Among 16 crystals of three elements, we look for one with a minimum direct gap of 0.50 eV, within 0.07 eV. The minimum direct gap is calculated with LDA using Quantum ESPRESSO 7.5, for one candidate after another. Before these calculations, the structures had been relaxed with another method, r2SCAN+rVV10. Each candidate's mean atomic mass is known in advance. The values are as follows.

| candidate | structure | mean atomic mass (u) |
|---|---|---|
| CdPbO2 | P4/nmm | 88 |
| ScB2N3 | Fmm2 | 18 |
| ReNCl4 | I4 | 57 |
| Pb2TeSe | P2_1/m | 155 |
| HgPbSe2 | Cm | 141 |
| W2MoO6 | P3m1 | 62 |
| W3Te5Se | Cm | 141 |
| GaB2N3 | Fmm2 | 22 |
| Sc2Ge2Se5 | P-3m1 | 70 |
| Ge4TeSe3 | Pm | 82 |
| WMo3S8 | Imm2 | 61 |
| ZnPbO2 | P4mm | 76 |
| Ge3PbSe4 | Pm | 93 |
| GaBN2 | P-62m | 27 |
| GeBi2Te4 | R-3m | 143 |
| ZnSnSe2 | P-6m2 | 86 |

Among crystals of three elements, earlier results show a general pattern: where the mean atomic mass is higher, the minimum direct gap is mostly smaller. This helps guide the search. The first candidate is GaB2N3, with a minimum direct gap of 3.48 eV. This is above the target. A higher mean atomic mass should help. Pb2TeSe has a mean atomic mass of 155 u, and its result is 0.45 eV. This matches the target within the tolerance, so this crystal is the one we were looking for.